## Mean nearest-neighbour distance among crystals that contain ruthenium

This entry searches 8 crystals that contain ruthenium for a mean nearest-neighbour distance of 2.563 Å, allowing a deviation of 0.004 Å. Each candidate is calculated separately with LDA+SOC in VASP. The candidates, together with their known mean atomic mass, are as follows:

| candidate | mean atomic mass (u) |
|---|---|
| NbRu (CsCl type) | 97 |
| RhRu (WC type) | 102 |
| AlRu (CsCl type) | 64 |
| TaRu (CsCl type) | 141 |
| PtRu (WC type) | 148 |
| IrRu (WC type) | 147 |
| Ta2RuW (Heusler) | 162 |
| TiRu (CsCl type) | 74 |

Among crystals that contain ruthenium, a higher mean atomic mass has generally gone together with a larger mean nearest-neighbour distance in earlier results, and the search makes use of this. The first calculation concerns NbRu, and the result is 2.712 Å. The value lies above the target. The search therefore turns to AlRu, whose mean atomic mass of 64 u is lower, and obtains 2.564 Å. Its value lies within the tolerance, and this crystal is accordingly the one that was sought. The search required two runs.